The electron affinity of films with (110) faces compared with a target value

The task is to find, among 13 films with (110) faces, one with an electron affinity of 3.919 eV, to within 0.100 eV. Each candidate is calculated separately with PBE in GPAW.

Previous calculations provide the band gap of each candidate. They are listed in the table below.

```json
[
  {"candidate": "K2SiF6(110)", "crystal structure": "Fm-3m", "film": "8.8 Å", "band gap (eV)": 6.6},
  {"candidate": "In2AsN(110)", "crystal structure": "–", "film": "9 Å, N at the surface", "band gap (eV)": 0.2},
  {"candidate": "GeSnH(110)", "crystal structure": "–", "film": "9 Å, H-capped, H at the surface", "band gap (eV)": 0.6},
  {"candidate": "SiSnC2(110)", "crystal structure": "I-42d", "film": "10.1 Å", "band gap (eV)": 0.5},
  {"candidate": "RbKAu2(110)", "crystal structure": "Heusler", "film": "5.8 Å", "band gap (eV)": 1.1},
  {"candidate": "Ge(110)", "crystal structure": "diamond", "film": "10.2 Å, H-capped", "band gap (eV)": 0.6},
  {"candidate": "TaBiO4(110)", "crystal structure": "I4_1/amd", "film": "8.0 Å", "band gap (eV)": 3.0},
  {"candidate": "K6BrCl5(110)", "crystal structure": "P2/m", "film": "11.8 Å", "band gap (eV)": 3.3},
  {"candidate": "BiVO4(110)", "crystal structure": "I4_1/amd", "film": "10.5 Å", "band gap (eV)": 2.5},
  {"candidate": "MgHfN2(110)", "crystal structure": "I-42d", "film": "8.6 Å", "band gap (eV)": 1.3},
  {"candidate": "LiGaS2(110)", "crystal structure": "I-42d", "film": "6.0 Å", "band gap (eV)": 2.7},
  {"candidate": "CsTlICl(110)", "crystal structure": "P4mm", "film": "7.0 Å", "band gap (eV)": 3.3},
  {"candidate": "MgO(110)", "crystal structure": "rock salt", "film": "12.0 Å", "band gap (eV)": 2.1}
]
```

For films with (110) faces, previous results suggest a simple guide: where the band gap is larger, the electron affinity is mostly smaller. The candidates are picked with this in mind. For K2SiF6(110), the first candidate, the calculated electron affinity is 1.658 eV. The value is too low. A smaller band gap should help, so K6BrCl5(110) (3.3 eV) is next. Its result is 1.951 eV. Because this is too low, we try SiSnC2(110), which has a smaller band gap (0.5 eV), and obtain 4.588 eV. A straight line through the last two results puts the target at a band gap of about 1.2 eV. Of the candidates left, RbKAu2(110) comes nearest (1.1 eV), and it gives 2.429 eV. That is too low, so the next candidate has a smaller band gap: GeSnH(110), with 0.6 eV. It gives 3.960 eV. With this result the search is complete, and this is the crystal that was looked for.